At which biaxial strain in the (001) plane does Li2PtH6 (Fm-3m) have an electronic permittivity of 3.85? A deviation of up to 0.01 is accepted. The search uses r2SCAN calculations run in the unnamed plane-wave code. Runs are possible only at the following settings: 0, +1.2, +2.4 and +3.6 %.

The first run is made at +1.2 %. It gives 3.80. The value falls short of the target. One result does not fix the direction. A second run at 0 % yields 3.85. This lies within the tolerance. The search ends after two runs.